## The strain along [110] under uniaxial stress required for a chosen density in MoSiGe (I4mm)

We wish to determine the strain along [110] under uniaxial stress for which MoSiGe (I4mm) has a density of 7.407 g/cm³, allowing a tolerance of 0.020 g/cm³. Each trial is a calculation with PBE, carried out in VASP. The admissible settings for a run are 0, +1.5, +3 and +4.5 %. No other values can be treated.

A first calculation at 0 % gives a value of 7.518 g/cm³. Because stretching a crystal usually lowers its density, a result that is too high tells us on which side of the current setting to look. The next run uses +1.5 % and yields 7.437 g/cm³.

We have moved the right way but have not yet gone far enough. A run at +4.5 % gives 7.274 g/cm³. The target lies between the results at +1.5 % and +4.5 %. We therefore try +3 %, which lies between them, and obtain 7.356 g/cm³. The settings +1.5 % and +3 % are neighbours, and their results bracket the target of 7.407 g/cm³. Neither result, however, lies within the tolerance. The closer of the two is +1.5 %, with 7.437 g/cm³. A straight line between the two results reaches the target at about +2.1 %.